The question was which of 9 crystals of two elements had a transverse speed of sound of 1.326 km/s, within 0.100 km/s. The transverse speed of sound was calculated for one candidate at a time with optB88-vdW in CP2K.

The candidates are listed below with their known mean atomic mass.

| candidate | structure | mean atomic mass (u) |
|---|---|---|
| AlSb | zinc blende | 74.4 |
| AuPt | P4/mmm | 196.0 |
| MgS | rock salt | 28.2 |
| NbN | NiAs type | 53.5 |
| NbN | rock salt | 53.5 |
| Si11Ge | Pmm2 | 31.8 |
| LaAg | CsCl type | 123.4 |
| TiRu | CsCl type | 74.5 |
| PtS2 | Pa-3 | 86.4 |

In earlier results for crystals of two elements, those with a higher mean atomic mass tended to have a lower transverse speed of sound. Candidates were chosen with this in mind. The search began with NbN (rock salt), which gave 3.959 km/s. Too high. The search moved to a higher mean atomic mass and chose AuPt, at 196.0 u, which gave 1.303 km/s. After two runs, AuPt gave 1.303 km/s, which met the target.